Which of 14 crystals that contain lanthanum has a mean nearest-neighbour distance of 2.8451 Å, to within 0.0300 Å? To answer this, the mean nearest-neighbour distance is calculated candidate by candidate with PBEsol, using VASP. Already available for every candidate is the mean atomic mass, listed in the following table.

```
candidate           mean atomic mass (u)
LaTaO4 (I-4m2)                        64
LaZnNi (P-62m)                        88
LaLuFe4 (F-43m)                       90
LaMnSi (P4/nmm)                       74
RbLaAu4O8 (I-4)                       81
LaNbSe4 (P-4m2)                       91
LaGe2 (CdI2 type)                     95
LaPtSn (Pnma)                        151
LaGdP12 (Fm-3m)                       48
La2O3 (Ia-3)                          65
LaFeO3 (R-3c)                         49
Ba2LaSbO6 (Fm-3m)                     63
LaIn2BiO6 (Pmn2_1)                    67
LaPd2 (P6/mmm)                       117
```

Since earlier results for crystals that contain lanthanum show a larger mean nearest-neighbour distance mostly accompanying a higher mean atomic mass, this relation serves as a guide in the search.

For Ba2LaSbO6, with which the search opens, the result is 2.2397 Å.

The result is below the target, so we continue with LaPd2, a candidate with a higher mean atomic mass (117 u), and obtain 2.7901 Å.

Since the result lies below the target, we turn to a crystal with a higher mean atomic mass, namely LaPtSn at 151 u. It gives 2.8474 Å.

That agrees with the target of 2.8451 Å closely enough, so this is the crystal in question, and the search stops.